Control of density in Si4GeC5 (R3m) by pressure

This section searches for the pressure that gives Si4GeC5 (R3m) a density of 3.843 g/cm³, with a tolerance of 0.020 g/cm³. All runs use PBEsol, as implemented in VASP 6.6.1. The available settings are limited to 0, 2.5, 5 and 10 GPa.

The search begins at 0 GPa, with a result of 3.700 g/cm³. It is known that pressure raises the density. With the value so far too low, the search moves to 2.5 GPa, which yields 3.762 g/cm³.

Drawing a straight line through the last two results gives about 5.8 GPa for the target. We use 5 GPa, the nearest available setting, and obtain 3.808 g/cm³. The target is not yet reached in this direction. At 10 GPa, further on, the value is 3.902 g/cm³. None of the available settings gives a result within the tolerance. The target 3.843 g/cm³ lies between the results of the neighbours 5 GPa and 10 GPa. The closer one is 5 GPa, at 3.808 g/cm³. A linear estimate places the target at about 6.9 GPa.